The aim was a volume per atom of 34.1 Å³ for RbCl (rock salt), with a tolerance of 0.4 Å³, reached by varying the pressure. All runs were done in MACE at the MACE-MPA-0 level. Runs were available for 0, 1.5, 3, 4.5 and 6 GPa, and only for these.

The first run, at 0 GPa, gave 37.0 Å³. 1.5 GPa was run next and gave 34.3 Å³. It lay on the side indicated by physics, since pressure lowers the volume per atom and the value so far had been too high. The search ended here, since the result was within the tolerance.